### Work function of WSiGe (Cmmm) as a function of thickness of a film with (010) faces

The question considered here is at which thickness of a film with (010) faces the work function of WSiGe (Cmmm) reaches 4.66 eV, to within 0.01 eV. It is answered by calculations with LDA in GPAW 26.7.0. Calculations can be performed only at the following settings: 4, 8, 11.9 and 15.9 Å.

The first run, at 11.9 Å, gives 4.59 eV. As the result is too low and its dependence on the setting is not yet known, a second run is carried out at 15.9 Å. The value obtained is 4.57 eV. The last step was in the wrong direction. A run on the opposite side, at 8 Å, gives 4.60 eV. The direction was right, the distance too small. A run at 4 Å, beyond the last setting, gives 4.66 eV. It agrees with the target of 4.66 eV within the tolerance, which concludes the search.

The runs described above are listed below in the order in which they were carried out.

| thickness (Å) | work function (eV) |
|---|---|
| 11.9 | 4.59 |
| 15.9 | 4.57 |
| 8 | 4.60 |
| 4 | 4.66 |